We have 11 crystals that contain calcium and want one with a minimum direct gap of 1.261 eV, allowing 0.200 eV. Calculations with vdW-DF-cx in SIESTA 5.4.2 are made for one candidate at a time.

The formation energy of each candidate is known from earlier calculations and is listed below.

```
candidate      structure  formation energy (eV/atom)
Ca2GaCuTe4         I-42m                      −0.673
CaSnF6             Fm-3m                      −3.046
CaH2O2             P-3m1                      −2.022
CaHfN2            P4/nmm                      −1.820
Ca3ZnO4             Pmm2                      −2.701
Ca2PH               P3m1                      −0.906
CaMgGe      half-Heusler                      −0.557
CaZrF6             Fm-3m                      −3.934
Ca2Zn5O7             R3m                      −2.032
Ca3SiSe             P3m1                      −0.934
CaAl2S4           spinel                      −1.557
```

Earlier results for crystals that contain calcium show that those with a higher formation energy mostly have a smaller minimum direct gap. We use this to guide the choice.

Starting with CaH2O2, we obtain 4.247 eV. The result is above the target. We therefore try CaMgGe, with a higher formation energy of −0.557 eV/atom, and obtain 1.370 eV. This is the crystal we were looking for, and the search ends here after two runs.